From 12 cadmium-doped crystals, a crystal with a change in volume per atom of 1.35 %, within 0.10 %, is to be found. Candidates are calculated singly with PBEsol in VASP.

The table below lists the distance to the site's neighbours of every candidate, as obtained in earlier calculations.

\begin{tabular}{lrrr}
\hline
candidate & crystal structure & defect & mean distance to neighbours (Å) \\
\hline
Al2Ga4P3N3 & P3m1 & Cd-doped, cell of 36 atoms & 2.209 \\
Cu3Ag3Au2 & P4mm & Cd-doped, cell of 32 atoms & 2.756 \\
MgPd5P & P4/mmm & Cd-doped, cell of 28 atoms & 2.812 \\
AlGa2InSbAs3 & Cm & Cd-doped, cell of 32 atoms & 2.620 \\
AlInAs2 & P-3m1 & Cd-doped, cell of 36 atoms & 2.763 \\
Ti2Ga2GeSn & P4mm & Cd-doped, cell of 24 atoms & 2.817 \\
AlGa2N3 & Immm & Cd-doped, cell of 30 atoms & 2.243 \\
V3Al & Pm-3n & Cd-doped, cell of 32 atoms & 2.747 \\
ScAl2 & cubic Laves & Cd-doped, cell of 24 atoms & 2.696 \\
Ta6AgAu & Pm-3 & Cd-doped, cell of 32 atoms & 2.917 \\
NiO & R-3m & Cd-doped, cell of 28 atoms & 2.245 \\
Ga2InP3 & P3m1 & Cd-doped, cell of 24 atoms & 2.509 \\
\hline
\end{tabular}

Earlier results for cadmium-doped crystals show that those with a larger distance to the site's neighbours mostly have a smaller change in volume per atom. This is used to guide the choice of candidates. For Cd-doped Ti2Ga2GeSn, the first candidate, the change in volume per atom comes out as -0.72 %. Since the value is too low, Cd-doped NiO is calculated next for its smaller distance to the site's neighbours of 2.245 Å. The result is 3.38 %. The linear estimate based on the last two results is a distance to the site's neighbours of 2.528 Å. Cd-doped Ga2InP3, with 2.509 Å, is the closest candidate left, and 1.40 % is obtained. The search among the crystals ends here, since this one fulfils the condition.